The biaxial strain in the (001) plane at which the strain normal to the plane of HfTiPb2O6 (P4mm) reaches -1.4 %, within 0.3 %, was sought by calculations at the SCAN level with VASP. Calculations can be performed only at the following settings: -2, -1, +1 and +2 %.

The starting point was -1 %, for which 1.7 % was found. A value that is too high has been obtained up to this point. Since a crystal that is stretched in a plane usually gets thinner across it, the setting +1 % is selected next, and the result is -1.2 %. This lies within the tolerance, and the search is ended.